### Strain along [11-20] under uniaxial stress and the volume per atom of MgZnTe2 (R3m)

PBEsol calculations in GPAW 26.7.0 locate the strain along [11-20] under uniaxial stress that gives MgZnTe2 (R3m) a volume per atom of 30.42 Å³, within 0.01 Å³. The setup permits calculations at -1.5, -1, -0.5 and 0 % and at no other settings.

A first calculation at 0 % returns 30.47 Å³. The current result is too high, and stretching a crystal usually gives it more volume. The search therefore tries -0.5 % next and obtains 30.42 Å³. That result meets the tolerance, and the search ends after two runs.